Out of 13 crystals of 5 elements, we look for a crystal whose estimated Vickers hardness comes to 4.1 GPa, allowing 0.1 GPa. Its estimated Vickers hardness is computed candidate by candidate with PET-OMat-S+D3(BJ) in UPET.

From earlier calculations, we know the formation energy of each candidate. The values are collected in the table below.

```
candidate      structure  formation energy (eV/atom)
AlGa2In2AsP4          Cm                      -0.317
Ga4In4Sb4As3P       P3m1                      -0.132
Al3Ga3Sb3As2P       P31c                      -0.204
Ga2In2Sb2AsP          Pm                      -0.099
AlGa3InAsP4           Cm                      -0.363
Ga4In4Sb4AsP3       P3m1                      -0.138
Al2GaInSb2As2         Pm                      -0.121
Al2In2SbAsP2          Pm                      -0.214
AlGaIn4As3P3          Cm                      -0.231
AlGaIn2Sb3As        Amm2                      -0.082
Al3In3SbAs3P2       P31m                      -0.246
Ga2B2Sb2AsP           Pm                       0.177
Al3InSbAsP2           Pm                      -0.279
```

Among crystals of 5 elements, a higher formation energy has mostly gone together with a lower estimated Vickers hardness in earlier results, and the search uses this to decide which candidate to try.

For the first candidate, Ga2In2Sb2AsP, the estimated Vickers hardness is found to be 3.8 GPa. Since the value lies below the target, we turn to a crystal with a lower formation energy, namely Ga4In4Sb4AsP3 with -0.138 eV/atom, and obtain 4.1 GPa. This crystal is therefore the one the search was looking for.